# Setting the uniaxial stress of ReMoSe2S2 (P-6m2) by adjusting the strain along [11-20] under uniaxial stress

At what strain along [11-20] under uniaxial stress does ReMoSe2S2 (P-6m2) reach a uniaxial stress of -2.8 GPa, to within 0.3 GPa? Calculations with PBE+D3(BJ) in GPAW answer this. Any answer must be taken from the settings that can actually be run, which are -1.5, -0.75, +0.75 and +1.5 %.

We start at +1.5 %, which gives 2.4 GPa. The value so far is too high. Since more stretching needs more tensile stress, the next run moves to +0.75 %, which gives 1.2 GPa. A straight line through the last two runs reaches the target at about -1.75 %. The nearest available setting is -1.5 %, which gives -2.9 GPa. That is within the tolerance, and the search is complete.